The question is at which pressure the lattice parameter c of Na6GeS (P-6m2) reaches 8.86 Å, within 0.02 Å. We answer it with PBEsol calculations in VASP. For this question, the choice is limited to 0, 1, 2 and 4 GPa, since those are the only settings at which runs are possible.

At 0 GPa, the result is 9.00 Å. The current value is too high, and pressure usually shortens the lattice parameters. This points to 2 GPa as the next setting. The run gives 8.73 Å.

Drawing a straight line through the last two results, the target falls at about 1.0 GPa. The nearest setting we can use is 1 GPa. It gives 8.85 Å. This falls inside the tolerance, so no further runs are needed. In total the search took three runs.